Picking a crystal by its melting point from elemental crystals

One of 10 elemental crystals is wanted whose melting point is 3325.2 K within 90.0 K. The melting point comes from PBEsol runs in VASP 6.6.1, one crystal per run. A machine-learned potential gave a first melting point, which was then corrected to PBEsol.

The bulk modulus of each candidate is known from earlier calculations:

| candidate | bulk modulus (GPa) |
|---|---|
| Re (hcp) | 402.32 |
| Tc (hcp) | 330.23 |
| Mo (bcc) | 280.09 |
| Ag (fcc) | 118.54 |
| Sb (R-3m) | 44.57 |
| Cu (fcc) | 165.53 |
| Ir (fcc) | 391.31 |
| Os (hcp) | 444.08 |
| Si (I4_1/amd) | 115.98 |
| Pd (fcc) | 205.71 |

Earlier results for elemental crystals show that those with a higher bulk modulus mostly have a higher melting point. This guides the choice of candidates. The calculation for Sb, the first candidate, yields 754.2 K. Since that is too low, Os, with a higher bulk modulus of 444.08 GPa, is next. Result: 3285.8 K. It meets the target 3325.2 K, and the search ends with this crystal.